For Cs2O (R-3m), the biaxial strain in the (0001) plane was sought at which the mean nearest-neighbour distance equals 2.833 Å to within 0.002 Å, using VASP with PBEsol. Calculations are available only at -1, 0, +1 and +2 %.

The first setting tested was +2 %, giving 2.843 Å. Because stretching a crystal usually moves its atoms apart, a result that is too high indicates on which side the next setting lies. 0 % was therefore run, giving 2.821 Å. A straight line through the last two runs reaches the target at about +1.1 %. The nearest available setting, +1 %, gave 2.832 Å. The target of 2.833 Å is thereby met within the tolerance, and the search was stopped.